**Biaxial strain in the (001) plane required for a given volume per atom in Ba2SrTi3O9 (Cm)**

The biaxial strain in the (001) plane at which Ba2SrTi3O9 (Cm) attains a volume per atom of 12.9 Å³, within 0.1 Å³, is sought through calculations with r2SCAN in VASP. The runs are restricted to -1, -0.5, 0, +0.5 and +1 %.

At 0 % the result is 12.6 Å³. With the current value too low, the search moves to +1 %, because stretching a crystal usually gives it more volume. This setting gives 12.9 Å³. This meets the target within the tolerance and concludes the search.